It is to be found which of 12 crystals that contain ruthenium reaches a density of 11.5 g/cm³ to within 0.3 g/cm³. For this, LDA calculations in GPAW are run on one candidate at a time. For all candidates, the mean atomic mass is known in advance. The values are given in the following table.

| candidate | structure | mean atomic mass (u) |
|---|---|---|
| NiRu | CsCl type | 79.88 |
| Co2Ru | Amm2 | 72.98 |
| LuTiRu2 | Heusler | 106.24 |
| RuS2 | Pa-3 | 55.06 |
| TaNb2Ru2W | P4mm | 125.46 |
| HfRu2Sn | Heusler | 124.83 |
| Ba2TaRuO6 | P4/mmm | 65.27 |
| Ti2CuRu | P4/mmm | 65.09 |
| RuS2 | CdI2 type | 55.06 |
| Ta2NiRuSi2 | R-3m | 96.31 |
| Al3Ni2Ru | P-3m1 | 49.90 |
| CaRu2P2 | I4/mmm | 60.83 |

For crystals that contain ruthenium, it is known from earlier results that a higher mean atomic mass mostly goes with a higher density. Candidates are chosen with this in mind.

A first calculation was made for Ti2CuRu, giving 7.9 g/cm³. Since the result was too low, LuTiRu2 was chosen next for its higher mean atomic mass of 106.24 u. A value of 11.5 g/cm³ was obtained. With this result, the crystal sought is identified, and the search is stopped.